Which share of Au replaced by Pd gives Au (fcc) a volume per atom of 14.623 Å³, within 0.100 Å³? Each run is a PBEsol calculation in Quantum ESPRESSO 7.5. Calculations can be done at 0, 12.5, 62.5, 75 and 100 % only.

Initial setting 75 % gives 15.157 Å³. Above target. To find the direction, a second run at 62.5 %: 15.445 Å³. The last two points put the target near 98 % on a straight line. Run at 100 %, the nearest available, gives 14.625 Å³. That is near enough to 14.623 Å³, so the search ends after three runs.